# How I picked one of the films with (010) faces that contain bromine for its band gap

Here the goal is a band gap of 2.805 eV, to within 0.200 eV, among 10 films with (010) faces that contain bromine. I did the calculations one by one with PBEsol in GPAW.

The table below lists the mean nearest-neighbour distance of every candidate, as known from earlier calculations.

| candidate | crystal structure | film | mean nearest-neighbour distance (Å) |
|---|---|---|---|
| Li4BrCl3(010) | C2/m | 5.5 Å | 2.482 |
| In2IBr(010) | Amm2 | 7.0 Å | 2.971 |
| AgBi2S3Br(010) | P2_1/m | 10.0 Å | 2.575 |
| Si3GeBr(010) | – | 13 Å, H-capped, Br at the surface | 2.322 |
| Sr2BrCl3(010) | – | 13 Å, Br at the surface | 2.868 |
| CsRbSiI5Br(010) | Imm2 | 15.9 Å | 2.865 |
| GaAgAsBr(010) | Cc | 8.3 Å | 2.467 |
| SiGe3Br(010) | – | 13 Å, H-capped, Br at the surface | 2.370 |
| LiAg2Br3(010) | Cmmm | 8.4 Å | 2.755 |
| CsPbBr3(010) | Pnma | 6.8 Å | 2.980 |

Among films with (010) faces that contain bromine, a larger mean nearest-neighbour distance has mostly gone with a larger band gap in earlier results. I relied on that when picking candidates.

The first run, on LiAg2Br3(010), gives 0.829 eV. To bring the value up, CsPbBr3(010) is chosen for its larger mean nearest-neighbour distance (2.980 Å). Result: 3.409 eV. A straight line through the last two results puts the target at a mean nearest-neighbour distance of about 2.927 Å. Of the candidates left, In2IBr(010) comes nearest with 2.971 Å, and it gives 1.360 eV. So the search ends without a result this time. Given what I've computed and the rule I followed, a mean nearest-neighbour distance between 2.971 Å and 2.980 Å is what I'd need, but there's no untried candidate left in that range. The value that came closest was that of CsPbBr3(010), 3.409 eV, and that was after three runs.